## Finding a crystal with the right maximum zone-centre phonon frequency without LO shift among crystals of three elements

Which of 8 crystals of three elements has a maximum zone-centre phonon frequency without LO shift of 160.71 cm⁻¹, within 10.00 cm⁻¹? We calculate the maximum zone-centre phonon frequency without LO shift with PET-OMat-S in UPET, one candidate at a time. From earlier calculations, we already know the volume per atom of each candidate. They are listed here.

```
candidate  structure  volume per atom (Å³)
Ag3PbP7       P2_1/m                  22.0
Zr5HfN6         C2/m                  12.1
SrAl2In2        Imm2                  26.0
SrHfSb2         R-3m                  30.2
Cu3PS3           R3c                  17.7
Fe2Co3Ag3       P4mm                  13.9
InAgAu3         P3m1                  21.0
PtWSi           Pnma                  14.8
```

Earlier results for crystals of three elements show that those with a larger volume per atom mostly have a lower maximum zone-centre phonon frequency without LO shift. We can use this to guide our choice.

We start with Zr5HfN6. The calculation gives 490.57 cm⁻¹. Too high. The next candidate should have a larger volume per atom, so we take SrHfSb2, at 30.2 Å³, and get 139.20 cm⁻¹. From a linear estimate through the last two points, the target lay near a volume per atom of 29.1 Å³. The nearest candidate left was SrAl2In2, with 26.0 Å³. Its result was 285.84 cm⁻¹. The search is now finished, and it has not found the crystal we were after. From the rule behind the search and the values computed so far, the volume per atom should fall between 26.0 Å³ and 30.2 Å³. Checking the remaining candidates shows that none of them is in this range. The nearest result came from SrHfSb2, at 139.20 cm⁻¹.